The target is a minimum direct gap of 6.85 eV, with a tolerance of 0.30 eV, and the candidates are 14 crystals that contain fluorine. Their minimum direct gap is calculated one by one with HSE06 in VASP.

The following table collects the volume per atom of every candidate, taken from earlier calculations.

```
candidate                  volume per atom (Å³)
KCdF3 (cubic perovskite)                 17.365
Cs3TeF (Pm-3m)                           40.493
Li2HfF6 (P-31m)                          10.998
Ca4ClF7 (Pm)                             15.861
CaF2 (fluorite)                          13.691
InSbF6 (R-3)                             17.569
TlSbF8 (Amm2)                            14.042
KMgF3 (cubic perovskite)                 12.823
BaSnF6 (R-3m)                            15.441
BaGeF6 (R-3m)                            14.068
SrZnAsF (P4/nmm)                         19.437
NbTlF8 (Amm2)                            13.966
Ba4ClF7 (Pm)                             21.074
RbCdF3 (cubic perovskite)                17.707
```

For crystals that contain fluorine, it is known from earlier results that the volume per atom and the minimum direct gap mostly move in opposite directions: those with a larger volume per atom tend to have a smaller minimum direct gap. This served as a guide in choosing.

For InSbF6, the first candidate, the minimum direct gap is 4.70 eV.

Since the result lies below the target, the next candidate should have a smaller volume per atom. This is Li2HfF6, with 10.998 Å³, and its calculation gives 10.07 eV.

The last two results define a straight line that reaches the target at a volume per atom of about 14.938 Å³. Of the candidates not yet calculated, BaSnF6 (15.441 Å³) is closest, and its result is 7.51 eV.

A straight line through the last two results puts the target at a volume per atom of about 16.586 Å³. Of the remaining candidates, Ca4ClF7 comes nearest, with 15.861 Å³, and it gives 7.35 eV.

Since the result lies above the target, the next candidate should have a larger volume per atom. This is KCdF3, with 17.365 Å³, and its calculation gives 6.85 eV.

This crystal therefore meets the target of 6.85 eV, and no further candidates need to be examined.